### Finding the share of As replaced by P that gives Ga2SbAs (P3m1) its target mean nearest-neighbour distance

This part of the work searches over share of As replaced by P for Ga2SbAs (P3m1) until its mean nearest-neighbour distance matches 2.504 Å to within 0.004 Å, using PET-OMat-S calculations in UPET 0.3.1. We can carry out the calculations at 0, 33.3, 66.7 and 100 %, and at no other settings.

Starting from 0 %, we get 2.550 Å. A value that is too high from the very end of the range narrows things down to one side. Our next run therefore used 33.3 %, and it returned 2.505 Å. That result falls inside the tolerance, which completes the search.